Which of 12 crystals of space group Pm has a longitudinal speed of sound of 5.69 km/s, within 0.09 km/s? To find out, I calculated the longitudinal speed of sound for one candidate at a time. I used PET-OMat-S in UPET.

Each candidate has a known mean atomic mass. These values are given below.

| candidate | mean atomic mass (u) |
|---|---|
| Ti2Al3Ag3 | 62.5 |
| TiSiC2 | 25.0 |
| MnFe3Co2Ni6 | 57.7 |
| CoPtIr2Si4 | 93.8 |
| AlGa2AuP4 | 60.9 |
| Hf2Nb2CN3 | 74.6 |
| Sc2AlGa4InAs8 | 69.4 |
| Al2GaInSb3As | 84.8 |
| PdPt3Si4 | 100.5 |
| Hf3NiSi4 | 88.3 |
| Mg2CdCoO4 | 35.5 |
| CoPd3B4 | 52.7 |

We use a trend to guide the search. For crystals of space group Pm, earlier results link a higher mean atomic mass to a lower longitudinal speed of sound in most cases. The first candidate is AlGa2AuP4. Its longitudinal speed of sound comes out as 4.85 km/s. Since the value is too low, the search moves to a lower mean atomic mass. The next candidate is CoPd3B4, with 52.7 u. It gives 5.68 km/s. This crystal meets the target. No further candidates need to be checked.